# Choice of thickness of a film with (11-20) faces for a required electron affinity in CdTe (wurtzite)

The electron affinity of CdTe (wurtzite) depends on the thickness of a film with (11-20) faces. Target: 3.838 eV, tolerance 0.020 eV. Each run is a PBEsol calculation in GPAW. We can run at 6.9, 9.2, 11.5 and 13.8 Å and at no other setting.

We begin at 13.8 Å and get 3.936 eV. The first run used a setting at the end of the range. Its result was too high. Only settings on one side remain. The next run uses 9.2 Å. It gives 3.739 eV. Bracket: 9.2 Å to 13.8 Å. Next setting inside the bracket: 11.5 Å. Result: 3.840 eV. The target was 3.838 eV. This result is within the tolerance, so the search stops.